**Finding the pressure that gives VSnS4 (Cmmm) the wanted volume per atom**

At which pressure does the volume per atom of VSnS4 (Cmmm) reach 21.1 Å³, within 0.1 Å³? To answer this, we ran SevenNet-0 calculations in SevenNet. Keep in mind that results exist only at 0, 1, 2 and 3 GPa.

The search begins at 2 GPa, with a result of 20.5 Å³. The value so far is too low. Since pressure lowers the volume per atom, the next setting to try is 1 GPa, which gives 20.8 Å³.

From the last two runs, a linear estimate gives roughly 0.0 GPa. The next run is at 0 GPa, the nearest available, and gives 21.1 Å³. The run at 0 GPa gives 21.1 Å³, close enough to 21.1 Å³. That took three runs in total.